## Search for a prescribed maximum zone-centre phonon frequency without LO shift among crystals of space group I4_1/a

Which of 12 crystals of space group I4_1/a has a maximum zone-centre phonon frequency without LO shift of 794.53 cm⁻¹, within 20.00 cm⁻¹? We calculate the maximum zone-centre phonon frequency without LO shift one candidate at a time with PET-OMat-S in UPET.

From earlier calculations, the candidates have the following mean nearest-neighbour distances:

```
candidate  mean nearest-neighbour distance (Å)
SrMn2O4                                   2.00
KMoO4                                     1.96
HfSnS4                                    2.49
WAsO4                                     2.06
MgZnF4                                    1.98
KCoO4                                     1.83
WSbO4                                     1.99
MnZnF4                                    2.01
In4Ni                                     2.70
ZnCdF4                                    2.03
TiNbS4                                    2.36
CdNi2O4                                   1.97
```

For crystals of space group I4_1/a, earlier results link a larger mean nearest-neighbour distance mostly to a lower maximum zone-centre phonon frequency without LO shift. This guides the selection.

The calculation begins with CdNi2O4 and yields 630.17 cm⁻¹.

Since the value lies below the target, we turn to KCoO4, whose mean nearest-neighbour distance is smaller at 1.83 Å. It gives 854.71 cm⁻¹.

A straight line through the last two results puts the target at a mean nearest-neighbour distance of about 1.87 Å. Of the remaining candidates, KMoO4 (1.96 Å) comes nearest and gives 798.84 cm⁻¹.

This crystal fulfils the requirement, and the search is complete after three runs.